**GeO2 (P3_221): thickness of a film with (0001) faces needed for a given band gap**

Target: band gap of 2.74 eV for GeO2 (P3_221), within 0.08 eV. Setting to vary: thickness of a film with (0001) faces. Calculations with r2SCAN in GPAW. The available settings are 5.7, 7.6, 9.5 and 11.4 Å. Nothing in between can be run.

Started at 7.6 Å. Result: 3.43 eV. Over the target. A second setting is needed, 9.5 Å. Result is 4.31 eV. Wrong way. Tried the other side, at 5.7 Å: 2.73 eV. This meets the target of 2.74 eV. Done after three runs.